Among 8 crystals that contain carbon, we look for one with a maximum zone-centre phonon frequency without LO shift of 580 cm⁻¹, within 9 cm⁻¹. The maximum zone-centre phonon frequency without LO shift is calculated with PET-OMat-S using UPET 0.3.1, for one candidate after another.

The table below lists the mean nearest-neighbour distance of each candidate, taken from earlier calculations.

| candidate | mean nearest-neighbour distance (Å) |
|---|---|
| HgGeB2C (Pmn2_1) | 1.953 |
| ZrTaInC (P-6m2) | 2.446 |
| ZrSi5Ge3C3 (Pm) | 2.070 |
| TiNbAsC (R3m) | 2.315 |
| NbSiSnC (Cm) | 2.183 |
| HfNb2CrC4 (R3m) | 2.203 |
| Zr2Nb4C3 (P-3m1) | 2.228 |
| Hf2VCN2 (P3m1) | 2.181 |

The choice is guided by earlier results for crystals that contain carbon. In these, a larger mean nearest-neighbour distance mostly comes with a lower maximum zone-centre phonon frequency without LO shift. For the first candidate, HfNb2CrC4, the maximum zone-centre phonon frequency without LO shift is 647 cm⁻¹. This is too high, so a crystal with a larger mean nearest-neighbour distance comes next: TiNbAsC, with 2.315 Å. It gives 585 cm⁻¹. That is close enough to 580 cm⁻¹, and the search ends with this crystal.